Crystals that contain indium: selection by formation energy

Among 11 crystals that contain indium, a crystal is sought whose formation energy equals −0.49 eV/atom, within 0.02 eV/atom. Each candidate is calculated in turn with PBEsol in VASP. For each candidate, the mean nearest-neighbour distance is known from earlier calculations and is given here.

| candidate | structure | mean nearest-neighbour distance (Å) |
|---|---|---|
| AlGa3In2As3P3 | Cm | 2.422 |
| RbInPbP2 | P-4m2 | 2.904 |
| GaInCdSe4 | P222 | 2.486 |
| In2Ag2TeSe3 | Fmm2 | 2.622 |
| Sc2GaInN4 | Pmm2 | 2.192 |
| AlIn6As5N2 | Cm | 2.348 |
| GaInSbP | C2/m | 2.769 |
| InCuPt | half-Heusler | 2.563 |
| In2Ni3Sn | P-6m2 | 2.604 |
| HfInAu | half-Heusler | 2.763 |
| In2Se2S | Cm | 2.536 |

Previous results show a trend within crystals that contain indium: a larger mean nearest-neighbour distance mostly goes with a higher formation energy. The search uses this to choose.

The first candidate is GaInCdSe4, with a calculated formation energy of −0.55 eV/atom. This is too low, so a crystal with a larger mean nearest-neighbour distance comes next: In2Se2S, whose mean nearest-neighbour distance is 2.536 Å. It gives −0.49 eV/atom. This crystal is therefore the one sought, and the search ends.